The biaxial strain in the (001) plane is to be found at which TiSi (Pnma) has a mean nearest-neighbour distance of 2.501 Å, within 0.001 Å. Calculations are done with PBE in GPAW. Runs can be performed at the following settings only: 0, +0.75, +1.5 and +2.25 %.

The search begins at 0 %, which gives 2.489 Å.

The value so far is too low. Since stretching a crystal usually moves its atoms apart, +1.5 % was run next. It gave 2.499 Å.

The last step went the right way, but not far enough. Further on, +2.25 % gives 2.504 Å.

The results of +1.5 % and +2.25 %, two neighbouring settings, lie on either side of 2.501 Å. Neither is within the tolerance, so no setting is found. The nearer result is that of +1.5 %, 2.499 Å. Interpolating linearly gives an estimate of about +1.80 %.